Goal: among 11 crystals that contain oxygen, find one with a mean nearest-neighbour distance of 2.07 Å, within 0.01 Å. Mean nearest-neighbour distance is calculated one candidate at a time with PBEsol in the unnamed code. Mean atomic mass is already known for all candidates:

```
candidate           mean atomic mass (u)
AlGaO3 (R32)                       28.94
Sr2ZrSnO6 (Fm-3m)                  48.12
Sr2TiPbO6 (I4/m)                   52.63
Ba3MoO6 (C2/m)                     60.39
YAlSi2O7 (C2)                      25.82
La2ScFeO6 (P4/mmm)                 47.46
ZrGeO4 (Cmmm)                      37.98
NaCu7O4 (C2/m)                     44.32
InFeO3 (R32)                       43.73
Mn2O3 (R-3c)                       31.57
CeO2 (I4_1/amd)                    57.37
```

Guide for the selection: in earlier results for crystals that contain oxygen, mean atomic masses and mean nearest-neighbour distances mostly rise together. First candidate: InFeO3. Mean nearest-neighbour distance: 2.05 Å. Result too low. Next candidate NaCu7O4, mean atomic mass 44.32 u, higher than before. Result 1.85 Å. NaCu7O4 goes the wrong way. Mean atomic mass alone does not decide the outcome. Result too low. Next candidate Ba3MoO6, mean atomic mass 60.39 u, higher than before. Result 2.13 Å. The last two points, joined by a straight line, reach the target at mean atomic mass ≈ 56.95 u. Next CeO2 (57.37 u): 2.22 Å. CeO2 breaks the rule of thumb. Other factors besides mean atomic mass matter here. Result too high. Next candidate La2ScFeO6, mean atomic mass 47.46 u, lower than before. Result 2.08 Å. This crystal is the one the search was looking for.